Tuning the maximum zone-centre phonon frequency without LO shift of Ga2TeSe (single layer) through the biaxial strain in its plane

The aim of this part of the work was to locate the biaxial strain in its plane for which the maximum zone-centre phonon frequency without LO shift of Ga2TeSe (single layer) equals 248.80 cm⁻¹ within a tolerance of 0.60 cm⁻¹. The calculations were carried out with MACE-MPA-0 in MACE 0.3.16. Since runs are possible only at 0, +1, +2 and +3 %, the answer is restricted to these values.

At 0 %, the initial run gives 260.52 cm⁻¹. With the first run at the edge of the range giving too high a value, the search could continue in one direction only, and the run at +2 % then gave 252.86 cm⁻¹. The straight line defined by the last two results crosses the target at approximately +3.1 %, so the next run was made at +3 %, the nearest available setting. It yields 249.21 cm⁻¹. This value lies within the tolerance, so the search was complete after three runs.